The question here is at which pressure the lattice parameter a of SiC (zinc blende) reaches 4.3127 Å, within 0.0060 Å. We answer it with PET-MAD-S 1.6+D3(BJ) calculations in UPET. The available settings are limited to 0, 5, 10 and 20 GPa.

Starting at 0 GPa, the result is 4.3426 Å. Our current value is too high, and pressure usually shortens the lattice parameters. The search therefore moves to 5 GPa, which gives 4.3094 Å.

That is within the tolerance, so the search ends here. An interpolation between the runs puts exactly 4.3127 Å at about 4.50 GPa.